**NiAs (NiAs type): steering its Fermi velocity with the biaxial strain in the (10-10) plane**

We look for the biaxial strain in the (10-10) plane that gives NiAs (NiAs type) a Fermi velocity of 5.44 ×10⁵ m/s, within 0.01 ×10⁵ m/s, using PBEsol calculations in VASP. The available runs cover -1, 0, +1 and +2 % and nothing in between.

The search opens at +2 %, where the result is 5.52 ×10⁵ m/s.

An extreme setting was tried first, and the result was too high. The settings on the far side of it do not exist, so the search turns to 0 %. This run gives 5.44 ×10⁵ m/s. This lies close enough to the target to end the search.